We calculate the density of states at the Fermi level of 13 crystals that contain lead one by one with PBE in VASP until one lands within 0.020 states/eV per atom of 0.503 states/eV per atom. We already know the mean nearest-neighbour distance of each candidate from earlier calculations, listed here.

| candidate | structure | mean nearest-neighbour distance (Å) |
|---|---|---|
| ZrRuPb2O6 | P4/mmm | 2.1841 |
| Ge5Pb3 | Cm | 2.6059 |
| La2In3Sn2Pb | Pmmm | 3.3731 |
| RuPbO3 | cubic perovskite | 2.1579 |
| Li2In3Sn2Pb | Pmmm | 3.2363 |
| Na2In3Sn2Pb | Pmmm | 3.3441 |
| Au4GePbP4 | Amm2 | 2.3783 |
| SiPb | rock salt | 2.9316 |
| Sr2SnPbO6 | P4/mmm | 2.2440 |
| Ge3Sn2Pb3 | Pm | 2.7693 |
| Ni6Pb2B | P-62m | 2.2812 |
| Ba2TiPbO6 | P4/mmm | 2.2067 |
| SiGePbC | R3m | 2.1317 |

For crystals that contain lead, earlier results link a larger mean nearest-neighbour distance to a higher density of states at the Fermi level in most cases, and the search follows this trend. The first candidate is Ge3Sn2Pb3, with a density of states at the Fermi level of 0.180 states/eV per atom. The result falls short of the target. We move to a larger mean nearest-neighbour distance and take La2In3Sn2Pb (3.3731 Å), which yields 0.598 states/eV per atom. The straight line through the two latest results hits the target near a mean nearest-neighbour distance of 3.2359 Å. Li2In3Sn2Pb, at 3.2363 Å, is the nearest remaining choice and returns 0.452 states/eV per atom. From the last two results, a linear estimate gives a mean nearest-neighbour distance of about 3.2841 Å. The closest candidate left is Na2In3Sn2Pb (3.3441 Å), which gives 0.515 states/eV per atom. That value meets the target, which identifies this crystal and ends the search.